Our aim is to tune the biaxial strain in the (001) plane until the volume per atom of Si3GeO8 (C2) equals 13.63 Å³ within 0.10 Å³, with every step computed using rigid-ion Morse in LAMMPS. A run is possible at each of -2.4, -1.2, 0, +1.2 and +2.4 %, and these are the only settings we can use.

A first calculation at +1.2 % returns 14.99 Å³. The result up to this point is too high. It is known that stretching a crystal usually gives it more volume, so the setting has to be shifted accordingly, and with 0 % the calculation gives 14.49 Å³. A linear estimate from the last two runs places the target at roughly −2.1 %, so the next run is at the nearest available setting, −2.4 %. It gives 13.67 Å³. With this result inside the tolerance, the search stops, having taken three runs in total.